This search concerned the biaxial strain in the (001) plane needed for CuO (P4_2/mmc) to reach a volume per atom of 10.939 Å³, within 0.020 Å³. The volume per atom was calculated with PBE, using VASP. Only the settings -2.25, -1.5, -0.75 and 0 % were available for the runs.

At 0 %, the first run gave 11.245 Å³. The result up to this point had been too high. As stretching a crystal usually gives it more volume, -1.5 % lay on the side that should correct this, and it gave 11.036 Å³.

A straight line through the last two runs reached the target at about -2.20 %. The nearest available setting was -2.25 %, which gave 10.931 Å³. The search was therefore finished, having reached 10.939 Å³ within the tolerance.